# Tuning the volume per atom of Cs2SnPbBr3Cl3 (Pm) by pressure

Goal: the pressure at which the volume per atom of Cs2SnPbBr3Cl3 (Pm) reaches 35.19 Å³, within 0.40 Å³. Calculations use PBE in ABINIT. Calculations can be done for 0, 1.5, 3 and 4.5 GPa and for no other settings.

The search starts at 0 GPa, which gives 38.49 Å³.
The value so far is too high. It is known that pressure lowers the volume per atom. So the next setting is 3 GPa. It gives 34.02 Å³.
The results at 0 GPa and 3 GPa lie on either side of the target. 1.5 GPa sits between them and gives 35.85 Å³.
The search ends without a match. Settings 1.5 GPa and 3 GPa bracket the target of 35.19 Å³. Neither is close enough. 1.5 GPa comes closest, with 35.85 Å³. Interpolating between the two gives about 2.0 GPa.